For 13 crystals of four elements, the maximum zone-centre phonon frequency without LO shift is computed one by one with PBE using Quantum ESPRESSO, until a value of 289.53 cm⁻¹ within 20.00 cm⁻¹ is found.

Earlier calculations have given the mean nearest-neighbour distance for every candidate. These values are collected below.

\begin{tabular}{lrr}
\hline
candidate & structure & mean nearest-neighbour distance (Å) \\
\hline
MgPb2SeS2 & Immm & 2.828 \\
NbAlPb2O6 & P4/mmm & 2.108 \\
InBSbAs & Pmm2 & 2.308 \\
Nb4CS2N & P-3m1 & 2.305 \\
SrPbPI & Pmm2 & 2.908 \\
Be2GaN2Cl & P-6m2 & 1.915 \\
ZnBeCdS3 & P3m1 & 2.263 \\
Sr2ZnWO6 & Fm-3m & 2.128 \\
BeCdSi2P4 & I-4 & 2.275 \\
Ba2NiMoO6 & Fm-3m & 2.146 \\
Be2AlN2Cl & P-6m2 & 1.890 \\
Cs2YAgF6 & Fm-3m & 2.444 \\
Na2TaNbO6 & P4/mmm & 2.150 \\
\hline
\end{tabular}

In earlier results for crystals of four elements, the mean nearest-neighbour distance and the maximum zone-centre phonon frequency without LO shift mostly change in opposite directions: a larger mean nearest-neighbour distance is accompanied by a lower maximum zone-centre phonon frequency without LO shift. The choice of candidates follows this trend.

The search is begun with Be2GaN2Cl, for which 782.61 cm⁻¹ is obtained. The value exceeds the target. Next, Cs2YAgF6 is chosen for its larger mean nearest-neighbour distance (2.444 Å), and 464.90 cm⁻¹ is obtained. A straight line through the last two results puts the target at a mean nearest-neighbour distance of about 2.736 Å. Of the remaining candidates, MgPb2SeS2 comes nearest (2.828 Å) and gives 206.13 cm⁻¹. On the basis of the results obtained and the rule by which the search was guided, the wanted crystal is expected to have a mean nearest-neighbour distance between 2.444 Å and 2.828 Å. No untried candidate falls within this range, and the search is therefore closed without a match. The closest result, 206.13 cm⁻¹, was obtained for MgPb2SeS2.